Biaxial strain in the (0001) plane needed for a chosen density in RbC8 (P6/mmm)

Target: a density of 2.48 g/cm³ for RbC8 (P6/mmm), within 0.01 g/cm³. Setting: biaxial strain in the (0001) plane. Method: PBEsol in GPAW 26.7.0. For this, the options are -2, -1, 0, +1 and +2 %, with nothing outside that list.

The search opens with a run at 0 %. The result is 2.56 g/cm³. The current value is too high. It is known that stretching a crystal usually lowers its density, so +1 % is the sensible next setting. It gives 2.53 g/cm³. Drawing a straight line through the last two results puts the target near +2.7 %. We run the nearest available setting, +2 %, and get 2.48 g/cm³. That falls within tolerance, which finishes the search in three runs.

All of the runs above appear in the following table, in order of execution.

```
strain (%)	density (g/cm³)
0	2.56
1	2.53
2	2.48
```